Of 12 crystals of space group Cmmm, one is sought whose net spin moment per atom is 0.74 μB, within 0.07 μB. Runs use SCAN in VASP, one candidate after another. Geometries come from an earlier relaxation with PBEsol. The density of states near the Fermi level of every candidate is already known from earlier calculations. The values are these.

| candidate | DOS within 0.2 eV of the Fermi level (states/eV per atom) |
|---|---|
| Fe2Co3Pt | 0.64 |
| Fe2GeO | 0.47 |
| MnNi5Pt2 | 0.69 |
| NbFeSe2O2 | 0.35 |
| MnCo2Ni5 | 0.80 |
| MnFe2Co | 0.64 |
| Co3Cu2Pt | 0.58 |
| MnFe2Ni5 | 0.66 |
| TiPt2 | 0.58 |
| VSnS4 | 0.27 |
| Fe7Pt | 0.71 |
| Co2NiPt | 0.71 |

In earlier results for crystals of space group Cmmm, the net spin moment per atom was mostly larger where the density of states near the Fermi level was higher. This rule, limited to crystals of space group Cmmm, informs the selection.

The first candidate is VSnS4, with a net spin moment per atom of 0.18 μB.

That is too low, so next comes a crystal with a higher density of states near the Fermi level: NbFeSe2O2, at 0.35 states/eV per atom. It gives 0.73 μB.

This is the crystal in question, and the search ends.